Here the task is to find which strain along [0001] under uniaxial stress gives CaCuP (P6_3/mmc) a volume per atom of 18.15 Å³, within 0.04 Å³, and r2SCAN calculations in the unnamed plane-wave code do the work. Now, runs can be done at -3, -1.5, 0, +1.5 and +3 %, but not at any other setting.

Our opening run at +3 % yields 18.71 Å³.

The value so far is too high, and since stretching a crystal usually gives it more volume, the next setting to try is 0 %, which gives 18.32 Å³.

A straight line through the last two runs reaches the target at about -1.3 %. The nearest setting we can use is -1.5 %, and it gives 18.14 Å³.

That is within the tolerance of the target, so the search stops here.